Which of 12 crystals that contain scandium has a minimum direct gap of 1.415 eV, within 0.080 eV? Candidates are calculated one at a time with PBEsol in SIESTA.

Each candidate's mean nearest-neighbour distance, as obtained in earlier calculations, is given here.

| candidate | mean nearest-neighbour distance (Å) |
|---|---|
| Sr2ScNbO6 (P4/mmm) | 2.13 |
| NaScTeS (R3m) | 2.76 |
| ScInO3 (P2/m) | 2.11 |
| ScAl2InO6 (Imm2) | 1.93 |
| YSc2InN4 (Pmm2) | 2.26 |
| Y2ScInN4 (I-4m2) | 2.31 |
| ScAl2GaN4 (P4mm) | 2.03 |
| ScAgSe2 (P2_12_12_1) | 2.66 |
| MgSc2S4 (spinel) | 2.49 |
| ScAlN2 (P4/mmm) | 2.15 |
| ScBN2 (R3m) | 1.71 |
| ScAlO3 (R32) | 1.96 |

Earlier results for crystals that contain scandium indicate that those with a larger mean nearest-neighbour distance mostly have a smaller minimum direct gap, and the search uses this.

1. Starting with ScAgSe2, the result is 0.648 eV.
2. To raise the result, MgSc2S4 is tried, with a smaller mean nearest-neighbour distance of 2.49 Å. It gives 1.429 eV.

With this crystal the target 1.415 eV is met, and the search ends after two runs.